# Which of the films with (10-10) faces has the surface energy I am after

I am searching 11 films with (10-10) faces for a surface energy of 1.0 J/m², within 0.1 J/m², calculating one candidate at a time with PBE in VASP 6.6.1. The mean nearest-neighbour distance for every candidate is known from previous runs. Here they are:

| candidate | crystal structure | film | mean nearest-neighbour distance (Å) |
|---|---|---|---|
| Mg5Ge(10-10) | R32 | 9.4 Å | 2.84 |
| NaInO2(10-10) | R-3m | 3.8 Å | 2.16 |
| Rb2SnF6(10-10) | P-3m1 | 21.4 Å | 2.22 |
| Pt(10-10) | hcp | 12.0 Å | 2.74 |
| TiWC2(10-10) | R-3m | 5.3 Å | 1.99 |
| LiPt2Sn(10-10) | P6_3/mmc | 3.9 Å | 2.60 |
| Zr2NbN3(10-10) | P-3m1 | 11.1 Å | 2.15 |
| AlCu(10-10) | R-3m | 5.6 Å | 2.52 |
| Pd(10-10) | hcp | 14.4 Å | 2.73 |
| CoNi2Si6(10-10) | P-3m1 | 9.9 Å | 2.30 |
| ScVC2(10-10) | R-3m | 5.3 Å | 1.90 |

Earlier results for films with (10-10) faces show that those with a larger mean nearest-neighbour distance mostly have a lower surface energy. I use this to choose the next candidate. Candidate 1 is ScVC2(10-10). Result: 2.8 J/m². To bring the value down I chose AlCu(10-10), whose mean nearest-neighbour distance of 2.52 Å is larger. Its result is 1.0 J/m². Good enough: this crystal meets the target, and it took two runs.